The question here is which biaxial strain in the (010) plane gives Zr2Br5Cl3 (P1) an in-plane stress of 0.676 GPa, within 0.080 GPa, and we settled it with PET-OMat-S+D3(BJ) calculations in UPET. Calculations are available only at -2.4, -1.2, +1.2 and +2.4 %, so the answer is limited to these settings.

At -1.2 %, the starting point, the result is -0.432 GPa.

The value so far is too low, and since more stretching needs more tensile stress, the next run moved to +1.2 %, which gave 0.349 GPa.

The last two runs, joined by a straight line, suggest roughly +2.2 %, and the nearest setting we could use, +2.4 %, yields 0.625 GPa.

The target, 0.676 GPa, is thus reached within the tolerance after three runs, and the search ends.